# Adjustment of the lattice parameter c of ZnCdTe2 (P-4m2) through the share of Zn replaced by Mg

The aim is to identify the share of Zn replaced by Mg for which the lattice parameter c of ZnCdTe2 (P-4m2) equals 6.333 Å to within 0.004 Å. This is addressed by calculations with VASP at the PBEsol level. The set of settings for which runs are possible is limited to 0, 25, 50, 75 and 100 %.

A first run at 0 % gives 6.326 Å.

Since the value at the extreme setting used first was too low, the search was continued on the only remaining side, with 25 %. A value of 6.336 Å was obtained. This result meets the target within the tolerance. The search was accordingly concluded, two runs having been made in all.